The band gap of WSeS (P-3m1) should come to 0.84 eV, within 0.02 eV. The question is which number of layers achieves this. Runs with PBE in PySCF are used to find out. The geometries were not relaxed in these runs. They had been relaxed with PBE+D3(BJ) before. The search is limited to 1, 2, 3 and 4 layers. Runs cannot be made at any other setting.

First run: at 2 layers, the value is 1.08 eV. The value is too high. With only one run, the right direction is unclear. The second run, at 3 layers, gives 0.90 eV. The last step closed part of the gap. Going further, to 4 layers, gives 0.85 eV. Result at 4 layers: 0.85 eV. It meets the target. The search needed three runs.